This search determines which of 10 crystals that contain nitrogen reaches a Debye temperature of 435.25 K within 30.00 K. The Debye temperature is obtained with PBE+D3(BJ) in CP2K, for one candidate per run.

Known values of mean atomic mass for all candidates:

| candidate | structure | mean atomic mass (u) |
|---|---|---|
| Al3As2N | I-4m2 | 40.8 |
| InBSbN | P3m1 | 65.3 |
| GaIn2N3 | I-4m2 | 56.9 |
| In2PN | P-4m2 | 68.7 |
| GaN | zinc blende | 41.9 |
| ZnGeN2 | R3m | 41.5 |
| AlN | wurtzite | 20.5 |
| Sn3N4 | P6_3/m | 58.9 |
| ZnSiN2 | P3m1 | 30.4 |
| AlN | NiAs type | 20.5 |

Among crystals that contain nitrogen, a higher mean atomic mass has mostly gone with a lower Debye temperature in earlier results. The next candidate is chosen on this basis.

Starting with ZnSiN2, the calculation yields a Debye temperature of 662.59 K. To lower the result, GaN is chosen, whose mean atomic mass is higher (41.9 u). Its value is 601.94 K. The value is too high. GaIn2N3, with its higher mean atomic mass of 56.9 u, is calculated next and yields 419.31 K. The search is complete: the crystal sought has been identified after three runs.